This section reports on a search among 12 crystals that contain selenium for one with a minimum direct gap of 2.93 eV, with a tolerance of 0.10 eV. Each candidate is calculated in turn with revTPSS in VASP. The structures used here were relaxed beforehand with r2SCAN.

For all candidates the mean atomic mass is available in advance. The values are as follows.

<table>
<tr><th>candidate</th><th>structure</th><th>mean atomic mass (u)</th></tr>
<tr><td>Pb5SeS4</td><td>C2/m</td><td>124</td></tr>
<tr><td>MgSe</td><td>wurtzite</td><td>52</td></tr>
<tr><td>Zn5Se2S3</td><td>I-4m2</td><td>58</td></tr>
<tr><td>Ge2Sb2Se5</td><td>Cm</td><td>87</td></tr>
<tr><td>Ge5Te4Se</td><td>I4/mmm</td><td>95</td></tr>
<tr><td>SnPb2Te2Se</td><td>Imm2</td><td>145</td></tr>
<tr><td>Si3GeSeN4O</td><td>P1</td><td>31</td></tr>
<tr><td>ZnCd2Se2S</td><td>Cm</td><td>80</td></tr>
<tr><td>Zn3Cd5Se4S4</td><td>Cm</td><td>75</td></tr>
<tr><td>Mg2TeSe</td><td>I-42d</td><td>64</td></tr>
<tr><td>MgCd2Te2Se</td><td>P3m1</td><td>97</td></tr>
<tr><td>AgBiSe2</td><td>R-3m</td><td>119</td></tr>
</table>

The choice among the candidates draws on earlier results for crystals that contain selenium, in which those with a higher mean atomic mass mostly have a smaller minimum direct gap.

The first candidate is MgCd2Te2Se, whose minimum direct gap comes out as 1.09 eV.

As the value is too low, the search moved to a lower mean atomic mass, taking MgSe (52 u). The outcome was 2.96 eV.

As this agrees with the target of 2.93 eV, the crystal in question is the one sought, found after two runs.